The aim is a density of 6.392 g/cm³, within 0.200 g/cm³, among 14 crystals that contain aluminium. Each candidate gets its own PBE calculation in Quantum ESPRESSO 7.5. For guidance, the table gives the known mean atomic mass of every candidate.

| candidate | structure | mean atomic mass (u) |
|---|---|---|
| Al2Ir | P4/mmm | 82.1 |
| Al3Co | R-3m | 35.0 |
| K2Al2SO3 | R-3m | 26.5 |
| Al3GaAs2N2 | Cmm2 | 41.1 |
| TaAlRu2 | P4/mmm | 102.5 |
| ScTa2AlO8 | Imm2 | 46.8 |
| AlIn2As2P | Cm | 72.9 |
| Al4Cu | R-3m | 34.3 |
| Al2GaBAs4 | P-42m | 54.3 |
| Al2O3 | R-3m | 20.4 |
| Al2CS | R3m | 24.5 |
| YAl2Ga4AsN8 | I-4m2 | 38.0 |
| ZrAl3 | Cu3Au type | 43.0 |
| Al3GaSb2AsP | Pm | 62.5 |

Guiding the choice: in earlier results for crystals that contain aluminium, those with a higher mean atomic mass mostly had a higher density.

First candidate: Al3GaSb2AsP, with a density of 4.004 g/cm³. Too low. Next is Al2Ir, which has a higher mean atomic mass (82.1 u), giving 7.897 g/cm³. The two most recent results, joined by a straight line, point to a mean atomic mass of roughly 74.5 u. AlIn2As2P, with 72.9 u, is the nearest remaining candidate, and its calculation gave 4.598 g/cm³. No crystal found for the target of 6.392 g/cm³. According to the guiding rule and the results collected, a suitable crystal would have its mean atomic mass somewhere from 72.9 u to 82.1 u. None of the remaining untried candidates has a mean atomic mass in that window. Closest was Al2Ir, at 7.897 g/cm³.